The aim is to find the biaxial strain in the (001) plane at which ZrHfO4 (Pmmn) reaches a band gap of 4.072 eV, to within 0.020 eV. We use PBE calculations, run in CP2K. The workflow supports runs at -1.6, -0.8, 0, +0.8 and +1.6 % and at no other settings.

At −1.6 %, the first run gives 4.369 eV.

A first run at the outermost setting gave a value that was too high. The only way to go from there is toward the other end, so we tried −0.8 % next and got 4.310 eV.

A linear estimate based on the last two runs gives about +2.43 %. The closest available choice is +1.6 %, which yields 3.928 eV.

Following a straight line through the last two runs, the target falls at about +0.70 %. So the next run is at +0.8 %, the nearest available setting, giving 4.086 eV.

With that, the result is within the tolerance and the search is done.

Here is a summary of all the runs above, listed in the order we ran them.

```
strain (%)  band gap (eV)
−1.6                4.369
−0.8                4.310
1.6                 3.928
0.8                 4.086
```